Using MACE-MPA-0 in MACE 0.3.16, we calculate the density of GaAs (zinc blende) at several settings of the strain along [110] under uniaxial stress, looking for the one that gives 5.045 g/cm³ within 0.005 g/cm³. Runs are available at 0, +1.5, +3 and +4.5 % and at no other settings.

We start at 0 % and get 5.082 g/cm³. The value so far is too high. We know that stretching a crystal usually lowers its density, so the next setting to try is +1.5 %. It gives 5.047 g/cm³. That is within the tolerance, and no further runs are needed.